# Searching among crystals of three elements for a chosen net spin moment per atom

This search runs through 10 crystals of three elements, one calculation at a time, until one has a net spin moment per atom of 0.7 μB, within 0.1 μB. All calculations use PBEsol in Quantum ESPRESSO 7.5. Earlier calculations already provide the density of states near the Fermi level of each candidate, as listed below.

| candidate | structure | DOS within 0.2 eV of the Fermi level (states/eV per atom) |
|---|---|---|
| Fe2NiRu2 | I4mm | 1.2 |
| FeNi5Pt2 | P4/mmm | 1.2 |
| Mn3Zn4Ni | Cmmm | 0.7 |
| Co3Cu3Pt2 | P4mm | 0.9 |
| CoAg2Sn | Heusler | 1.2 |
| Mg3Cu2O5 | R-3m | 0.7 |
| Co3Rh3W2 | Amm2 | 0.6 |
| ZrCrSb2 | P-3m1 | 0.6 |
| LaCoAs3 | C2/m | 0.5 |
| TiNbO4 | P4/mmm | 0.6 |

The choice of candidates is guided by what earlier results show for crystals of three elements: a higher density of states near the Fermi level usually comes with a larger net spin moment per atom.

First in line is Fe2NiRu2, with a result of 1.0 μB.

The last result lies above the target, which calls for a lower density of states near the Fermi level. The candidate Mn3Zn4Ni, at 0.7 states/eV per atom, yields 1.1 μB.

The rule of thumb does not hold for Mn3Zn4Ni, whose result moved away from the target. Other things besides the density of states near the Fermi level matter, so the search continues. To bring the value down toward the target, we take LaCoAs3, with a lower density of states near the Fermi level of 0.5 states/eV per atom. Its result is 0.1 μB.

This is too low, so the next candidate should have a higher density of states near the Fermi level: ZrCrSb2, with 0.6 states/eV per atom. It gives 0.7 μB.

That result lies within the tolerance, which makes this crystal the one being sought. The search ends after four runs.